### Screening crystals that contain arsenic for a target density

The target is a density of 4.949 g/cm³, within 0.200 g/cm³, among 8 crystals that contain arsenic. The density is obtained for one candidate at a time from PBEsol calculations in GPAW.

The mean atomic mass of each candidate is already known and is listed below.

| candidate | mean atomic mass (u) |
|---|---|
| AgAsF4 (Cmmm) | 43 |
| SrMnAuAs2 (I-4m2) | 98 |
| CdRuAs2 (R3m) | 91 |
| KCo2SbAs (I4mm) | 71 |
| Na2Be2SbAs (P-6m2) | 43 |
| MgSnAs2 (I-42d) | 73 |
| Ca6As2Br3Cl3 (Pmmm) | 53 |
| Ta3Si4As2 (C222) | 89 |

Earlier results for crystals that contain arsenic show that those with a higher mean atomic mass mostly have a higher density. This guides the choice of candidates.

1. A first calculation for SrMnAuAs2 yields 7.727 g/cm³.
2. This is too high, so a crystal with a lower mean atomic mass is taken next: KCo2SbAs, whose mean atomic mass is 71 u. It gives 5.725 g/cm³.
3. Since the value is too high, a candidate with a lower mean atomic mass follows, namely Ca6As2Br3Cl3 with 53 u. The calculation gives 3.166 g/cm³.

The search ends here without a match. Taken together with the guiding rule, the results so far place the mean atomic mass of the wanted crystal between 53 u and 71 u, yet none of the untried candidates falls in this interval. The closest result, obtained after three runs, was that of KCo2SbAs, at 5.725 g/cm³.